To find a crystal with a Young's modulus of 52.86 GPa within 2.00 GPa among 13 crystals of space group P3m1, candidates are calculated one after another with vdW-DF-cx in SIESTA.

The table below lists the volume per atom of every candidate, taken from earlier calculations.

| candidate | volume per atom (Å³) |
|---|---|
| Zn2IN | 19.77 |
| GaAlN2 | 11.13 |
| SnSeS | 24.82 |
| Al3SbAs2 | 25.57 |
| SrCdSnH2 | 18.61 |
| MgZnSe2 | 25.20 |
| CdSn2Se2S | 24.84 |
| ZnCdSe2 | 26.02 |
| BaAlSiH | 20.74 |
| PtSeS | 19.23 |
| CdZnS2 | 22.51 |
| ZnCdTe2 | 32.03 |
| CdHgSeS | 26.72 |

The choice is guided by earlier results for crystals of space group P3m1: in these, a larger volume per atom mostly comes with a lower Young's modulus.

First, PtSeS is calculated, giving a Young's modulus of 89.15 GPa. A value that is too high calls for a larger volume per atom, so CdZnS2, whose volume per atom is 22.51 Å³, is calculated next, giving 59.08 GPa. Joining the last two points by a straight line gives about 23.19 Å³ as the volume per atom for the target. Among those left, SnSeS at 24.82 Å³ is nearest, with a result of 53.70 GPa. This crystal meets the target of 52.86 GPa, so the search ends after three runs.